HfNiSi (half-Heusler): adjusting share of Si replaced by Ge to reach a chosen lattice parameter a

Using PBE in VASP 6.6.1, we look for the share of Si replaced by Ge at which the lattice parameter a of HfNiSi (half-Heusler) comes to 5.804 Å, with a tolerance of 0.004 Å. We can only run the calculations at 0, 25, 50, 75 and 100 %.

The first run, at 75 %, gives 5.839 Å.

The value lies above the target. Since a single run does not tell us the direction, we try 50 % next and obtain 5.821 Å.

A straight line through the last two runs reaches the target at about 26 %. The nearest available setting is 25 %, which gives 5.802 Å.

This lies within the tolerance of the target, so the search ends after three runs.